The thickness of a film with (11-20) faces at which MgTe (wurtzite) reaches a target electron affinity

At which thickness of a film with (11-20) faces does the electron affinity of MgTe (wurtzite) come to 2.94 eV, within 0.01 eV? We determine this with HSE06@PBE in GPAW 26.7.0. A relaxation with PBEsol provides the crystal structures used here. The available settings are 6.8, 11.4, 16 and 20.5 Å, and no others.

The search begins at 11.4 Å, where the result is 2.89 eV. To find the direction from a value that is too low, we add a run at 20.5 Å, which yields 2.97 eV. With the target between the values at 11.4 Å and 20.5 Å, we choose 16 Å in between and get 2.94 eV. The value falls within the tolerance, and the search concludes here.